Here the maximum zone-centre phonon frequency without LO shift of InAg3 (Cu3Au type) should come out at 145.90 cm⁻¹, within 0.40 cm⁻¹. The unknown is the biaxial strain in the (111) plane. We search for it with PBE runs in SIESTA. Runs are only possible at -0.8, 0, +0.8 and +1.6 %.

We start at 0 %. The result is 149.82 cm⁻¹.
The value is above the target. To find out which way to move, we add a run at −0.8 %. This gives 154.77 cm⁻¹.
On a straight line through the last two results, the target lies at about +0.63 %. At +0.8 %, the nearest available setting, we get 148.15 cm⁻¹.
A linear estimate from the last two points puts the target near +1.34 %. We run at +1.6 %, the closest setting on offer, and get 145.94 cm⁻¹.
This meets the target of 145.90 cm⁻¹. We stop here.

Here are all the runs from this section, listed in the order they were made.

```
strain (%)  max. phonon at Γ, no LO shift (cm⁻¹)
0                                         149.82
−0.8                                      154.77
0.8                                       148.15
1.6                                       145.94
```